Target: a film height of 3.43 Å for MoTeS (single layer), within 0.01 Å. Calculations with PBE in GPAW 26.7.0 search over biaxial strain in its plane. Available settings for runs: -2, -1, 0, +1 and +2 %, and none in between.

The search starts at 0 % and gets 3.37 Å. That is too low, and one run does not show which way to go. A second run at +2 % gives 3.33 Å.

On a straight line through the last two points, the target lies at about −3.0 %. A run at the nearest setting, −2 %, gives 3.43 Å. With 3.43 Å at −2 %, the target of 3.43 Å is met after three runs.